Search over strain along [110] under uniaxial stress for a prescribed band gap of CdS (zinc blende)

Using the unnamed code with r2SCAN, we determined which strain along [110] under uniaxial stress brings the band gap of CdS (zinc blende) to 1.45 eV, allowing a deviation of 0.01 eV. Runs are available at 0, +1, +2 and +3 % and at no other settings.

We began at 0 %, which yields 1.54 eV. Since the first run was made at an extreme setting and the value obtained was too high, the remaining settings all lie on one side. Of these, +2 % is the next, and it gives 1.48 eV. From the last two runs, a linear estimate puts the target at approximately +3.0 %. At +3 %, the closest available setting, the value is 1.45 eV. With the target of 1.45 eV now matched within the tolerance, the search ends after three runs.